### Shear strain between [100] and [001] as a control on the band gap of SiO2 (I-42d)

For SiO2 (I-42d), the goal is a band gap of 10.036 eV within 0.010 eV, and the shear strain between [100] and [001] that gives it is sought through GLLB-SC calculations in GPAW 26.7.0. Structures used here come from an earlier relaxation with HSE06. Runs are possible at 0, +2.25, +4.5 and +6.75 % only, so the answer has to be one of these settings.

The search begins at 0 %, with a result of 10.305 eV. With the first setting already at the limit of the range and its result too high, every remaining candidate lies on one side. Next in line is +2.25 %, with a result of 10.256 eV.

Since the value moved toward the target without reaching it, the setting is pushed on to +4.5 %. The result is 10.128 eV. A straight line through the last two runs reaches the target at about +6.1 %. The nearest available setting is +6.75 %, which gives 10.040 eV. That result lies close enough to 10.036 eV, so no further run is needed.